Finding the isotropic strain that gives W2C (P-3m1) its wanted pressure

This search asks at which isotropic strain W2C (P-3m1) reaches a pressure of -24.2 GPa, within 1.0 GPa. The unnamed code with PBE+D3(BJ) supplies the values. Only the settings -1.47, +1.75, +2.38 and +3.54 % are available for a run, and the search stays within them.

We start at -1.47 % and obtain 16.3 GPa. At this point the value is too high. The next run uses +1.75 %, because compressing the lattice raises the pressure, and it gives -15.4 GPa. A straight line through the last two runs reaches the target at about +2.64 %. The nearest available setting is +2.38 %, and it gives -20.0 GPa. We continue in the same direction to +3.54 %, since the last step did not go far enough. The result is -27.2 GPa. The target of -24.2 GPa lies between the results for +2.38 % and +3.54 %, two neighbouring settings, but neither result falls within the tolerance. The closest is +3.54 %, with -27.2 GPa. A straight line between the two results reaches the target at about +3.06 %.